The question addressed is at which share of Ir replaced by Rh the longitudinal speed of sound of AlIr (CsCl type) comes to 6.158 km/s, within 0.060 km/s. It is answered with PBEsol calculations in Quantum ESPRESSO 7.5. No settings other than 0, 25, 50, 75 and 100 % can be used for runs.

A first run is made at 100 % and gives 6.548 km/s. 75 % was chosen next and gave 6.130 km/s. It was selected because the first run, made at an extreme setting, gave a value that was too high, which leaves only the settings on one side. This lies within the tolerance of the target, and the search is stopped here.